Goal: a maximum zone-centre vibration frequency of 158.0 cm⁻¹ for HgTe (zinc blende), within 1.0 cm⁻¹, by choice of share of Te replaced by Se. The runs are done with PBEsol in Quantum ESPRESSO 7.5. The calculations can be set up for the following settings and no others: 0, 25, 50, 75 and 100 %.

Starting at 0 % gives 136.0 cm⁻¹. The first result, taken at an end of the range, was too low. This leaves only one direction open. Running with 25 % gives 149.4 cm⁻¹. A straight line through the last two runs reaches the target at about 41 %. The nearest available setting is 50 %, which gives 158.1 cm⁻¹. This falls within the tolerance. The search is complete after three runs.